This page records a search among 8 crystals with the wurtzite structure for a transverse speed of sound of 6.24 km/s, with a tolerance of 0.10 km/s. Each candidate is calculated in turn with PET-OMat-S in UPET 0.3.1. We already have the mean atomic mass for all the candidates. It is given in the table below.

| candidate | mean atomic mass (u) |
|---|---|
| BSb | 66.3 |
| ZnO | 40.7 |
| AlP | 29.0 |
| InSb | 118.3 |
| AlN | 20.5 |
| CdS | 72.2 |
| CuO | 39.8 |
| FeSe | 67.4 |

Earlier results for crystals with the wurtzite structure show that those with a higher mean atomic mass mostly have a lower transverse speed of sound, which guides the choice.

1. Starting with BSb, the result is 3.72 km/s.
2. The value falls short of the target, which points to a lower mean atomic mass. The next candidate is AlP, with 29.0 u, giving 4.48 km/s.
3. This is below the target, so we move to a crystal with a lower mean atomic mass, namely AlN (20.5 u), which gives 6.20 km/s.

This crystal is the one sought, which ends the search after three runs.